Which strain along [001] under uniaxial stress brings C (diamond) to the wanted birefringence

I searched for the strain along [001] under uniaxial stress at which the birefringence of C (diamond) is 0.082, give or take 0.006, using PBE in VASP. The setup allows runs at 0, +1.5, +3 and +4.5 %, but not at any other setting.

The run at 0 % came first, with 0.000.

After the first result came back too low at an end of the range, the search could only go one way. +3 % was next in line and returned 0.078. That was close enough, so the search ended after two runs.